### Which biaxial strain in the (001) plane gives NbO2 (I4_1/amd) the wanted density

The question for NbO2 (I4_1/amd) is which biaxial strain in the (001) plane gives a density of 6.093 g/cm³ within 0.030 g/cm³. Runs with PBEsol in VASP 6.6.1 settle it. Runs are possible only at -3, -1.5, 0, +1.5 and +3 %, so the answer is limited to these settings.

We start at 0 % and obtain 5.948 g/cm³.

Setting -1.5 % is tried next and gives 6.101 g/cm³. The choice follows from the last result being too low, since stretching a crystal usually lowers its density. This is within the tolerance, so the search stops here.